Among 13 crystals of space group C2/m, the one sought has a minimum direct gap of 2.002 eV, allowing 0.100 eV. Its minimum direct gap is obtained candidate by candidate with PBEsol in VASP.

Each candidate's formation energy, taken from earlier calculations, is shown in the following table.

```
candidate    formation energy (eV/atom)
KCu3S2                          -0.5033
Sc3BiN4                         -1.2908
Pb5TeSe4                        -0.5005
Li2LuBiS4                       -1.3191
LiZr2BiO6                       -2.5671
Y6ScInN8                        -1.6363
TaAlO4                          -3.0298
Mg2ZnCdS4                       -0.9869
Sr2CdTeO6                       -2.0509
SiGe2Sn3N8                      -0.1580
Ga4SiO8                         -2.1371
SnPb3Te2Se2                     -0.4224
In2Ag3BiO6                      -1.0030
```

Among crystals of space group C2/m, a higher formation energy has mostly gone with a smaller minimum direct gap in earlier results, and the search uses this to choose. The first candidate is TaAlO4, with a minimum direct gap of 4.433 eV. With the result too high, Li2LuBiS4 is chosen for its higher formation energy of -1.3191 eV/atom. It returns 2.372 eV. A straight line through the last two results puts the target at a formation energy of about -1.0120 eV/atom. Of the remaining candidates, In2Ag3BiO6 comes nearest (-1.0030 eV/atom) and gives 2.052 eV. Here the crystal that was looked for is found, and no further candidates are needed.